# Matching a target elastic constant C33 within a set of crystals of three elements

In this exercise, we search 9 crystals of three elements for one with an elastic constant C33 of 106.7 GPa, to within 8.0 GPa. Each candidate is calculated separately with PBE in VASP 6.6.1. From earlier calculations we already know the mean nearest-neighbour distance of every candidate. Here they are:

| candidate | structure | mean nearest-neighbour distance (Å) |
|---|---|---|
| ZnCd3Te4 | P3m1 | 2.7948 |
| YAlO3 | R32 | 2.0250 |
| Al3NiCu2 | P-3m1 | 2.5316 |
| Rb3BrCl2 | P-6m2 | 3.3878 |
| KBiO2 | R-3m | 2.5460 |
| MoSiAs | P4/nmm | 2.5709 |
| ScTlTe2 | R-3m | 3.0888 |
| NaNbO3 | P4/mbm | 2.1023 |
| SrInN | P4_2/mmc | 2.3899 |

For crystals of three elements, a larger mean nearest-neighbour distance mostly goes with a lower elastic constant C33, according to earlier results. This helps us decide which candidate to try.

1. We start with ScTlTe2. Its elastic constant C33 is 55.7 GPa.
2. Too low. Next is ZnCd3Te4, whose mean nearest-neighbour distance is smaller, at 2.7948 Å. Its result is 69.5 GPa.
3. We need a higher result, which points to a smaller mean nearest-neighbour distance. KBiO2, with 2.5460 Å, gives 103.9 GPa.

This is within the tolerance, so this crystal is the one we were looking for.